Calculations with SevenNet-0 in SevenNet 0.13.0 were used to find the pressure giving Ni3Sn4 (C2/m) a density of 8.56 g/cm³, within 0.02 g/cm³. Runs were possible only at the following settings: 0, 1.5, 3 and 6 GPa.

The first run, at 0 GPa, gave 8.44 g/cm³. With the value so far too low, the search moved to the side indicated by the physics, because pressure raises the density. The run at 3 GPa gave 8.67 g/cm³. From the last two runs, a linear estimate pointed to about 1.6 GPa. At 1.5 GPa, the nearest setting available, the result was 8.56 g/cm³. This was close enough to 8.56 g/cm³, and the search was closed after three runs.